**Candidate selection for a required elastic constant C12 among crystals that contain indium**

This memo sets out a search among 11 crystals that contain indium for an elastic constant C12 of 155.5 GPa within 4.0 GPa, calculating one candidate at a time with MACE-MPA-0+D3(BJ) in MACE. The table below lists the formation energy of every candidate, as obtained in earlier calculations.

```
candidate	structure	formation energy (eV/atom)
GaInTeSe	P-6m2	-0.384
InSb	zinc blende	-0.040
InAlSb2	P-4m2	-0.060
AlInO3	R3c	-2.484
GaInSe2	P-6m2	-0.537
InSe	R3m	-0.505
AlGaInAs3	P3m1	-0.284
LiInO2	R-3m	-1.941
ScAlIn2N4	P-42m	-0.791
AlInCu2O4	P-3m1	-1.653
ScGaIn2As4	P3m1	-0.333
```

The selection draws on earlier results for crystals that contain indium, in which a higher formation energy has mostly been accompanied by a lower elastic constant C12.

1. InSe was calculated first and gives 25.4 GPa.
2. The value falls short of the target. We therefore moved to AlInO3, whose formation energy is lower at −2.484 eV/atom, and obtained 156.6 GPa.

That matches the target of 155.5 GPa, so this is the crystal being looked for.